# Matching a set maximum atomic spin moment within films with (001) faces

The aim is to find, among 12 films with (001) faces, one with a maximum atomic spin moment of 1.7 μB, within 0.1 μB. Candidates are calculated one by one with PW91 in FLEUR MaX-R8.1. Before these calculations, all structures were relaxed with PBEsol.

Candidates and their density of states near the Fermi level, from prior calculations:

```
candidate       crystal structure                     film  DOS within 0.2 eV of the Fermi level (states/eV per atom)
FeCo2Pt(001)                    –   9 Å, Fe at the surface                                                       0.94
MnZn2Se3(001)                   –   8 Å, Zn at the surface                                                       0.37
MnAlGe(001)                P4/nmm                   17.5 Å                                                       0.47
Co2Ni2Cu(001)                   –  12 Å, Co at the surface                                                       1.11
CoWMo(001)                      –  13 Å, Co at the surface                                                       1.08
Al4FeCo(001)                    –  13 Å, Fe at the surface                                                       0.69
FeCo(001)                    Cmme                    7.9 Å                                                       1.30
CoPt(001)                       –   9 Å, Pt at the surface                                                       1.25
MnSe(001)                       –   8 Å, Mn at the surface                                                       0.38
CoNi2CuPt(001)                  –  12 Å, Pt at the surface                                                       1.33
Co2PtSi(001)                    –   9 Å, Si at the surface                                                       1.09
Ni(001)                       fcc                    6.9 Å                                                       1.76
```

Among films with (001) faces, a higher density of states near the Fermi level mostly goes with a smaller maximum atomic spin moment, according to earlier results. The search uses this.

1. First calculated: FeCo(001), at 2.6 μB.
2. The value is above the target, so Ni(001) comes next. Its density of states near the Fermi level, 1.76 states/eV per atom, is higher, and its result is 0.7 μB.
3. This is too low, so the next candidate has a lower density of states near the Fermi level: CoNi2CuPt(001), with 1.33 states/eV per atom. It gives 1.7 μB.

This crystal meets the criterion, so no further candidates are checked.